## Search over biaxial strain in the (001) plane for a target density in NiCuRu2 (Pmmm)

At which biaxial strain in the (001) plane does the density of NiCuRu2 (Pmmm) come to 11.12 g/cm³, within 0.02 g/cm³? PBEsol calculations in GPAW were used to find out. No runs could be made outside the settings -1.5, 0, +1.5 and +3 %.

The search started at +3 %, which gave 10.74 g/cm³. It was known that stretching a crystal usually lowers its density. As the current value was too low, the search moved to +1.5 %, which gave 10.89 g/cm³. The last two runs, joined by a straight line, indicated about −0.8 %. At −1.5 %, the closest available, the result was 11.11 g/cm³. The tolerance was met, and the search ended here.